## Search over biaxial strain in the (001) plane for the target strain normal to the plane of La2WO6 (I-42m)

Runs with CHGNet 0.3.0 in the chgnet package determine at which biaxial strain in the (001) plane the strain normal to the plane of La2WO6 (I-42m) equals -2.292 %, within 0.200 %. We can run calculations only at -2, -1, +1 and +2 %.

The first run, at -1 %, gives 1.168 %. The value so far is too high. Since a crystal that is stretched in a plane usually gets thinner across it, the search moves to +2 %, which gives -2.417 %. With the result inside the tolerance around the target of -2.292 %, the search finishes after two runs.